Calculations with HSE06 in VASP were used to find the biaxial strain in the (001) plane that brings the band gap of MgZnSe2 (P-4m2) to 2.80 eV within 0.01 eV. Atomic positions and cell parameters were taken from earlier relaxations with r2SCAN. Calculations are available only at 0, +0.75, +1.5 and +2.25 %.

The initial calculation at +0.75 % yields 2.86 eV.
This is above the target. A single run does not show which direction to take, so a second run was made at +1.5 %, giving 2.80 eV.
The deviation from the target of 2.80 eV is within the tolerance, and the search ends after two runs.